The target is a density of 8.16 g/cm³ for GaNi2As (Pmc2_1), within 0.01 g/cm³. I varied the biaxial strain in the (001) plane and calculated each setting with PBEsol in GPAW. The runs are limited to -2, -1, 0, +1 and +2 %.

At 0 %, the first result is 8.22 g/cm³.

Right now the value is too high. Since stretching a crystal usually lowers its density, I moved to +1 %. The value there is 8.16 g/cm³.

This one is within the tolerance. The search is finished.